Which biaxial strain in the (10-10) plane gives MgZnCd2O4 (P3m1) the wanted volume per atom

This search sought the biaxial strain in the (10-10) plane giving MgZnCd2O4 (P3m1) a volume per atom of 14.79 Å³, within 0.03 Å³. All runs used SevenNet-l3i5 with SevenNet 0.13.0. Runs were possible only at -2.4, -1.2, 0, +1.2 and +2.4 %.

The first run, at 0 %, gave 14.65 Å³. It is known that stretching a crystal usually gives it more volume. Because the current value was too low, +2.4 % was chosen next. It gave 14.92 Å³. A straight line through the two latest runs gave about +1.2 % for the target, so the next run was at +1.2 %, the closest available. It gave 14.79 Å³. That met the target of 14.79 Å³ within the tolerance, which closed the search.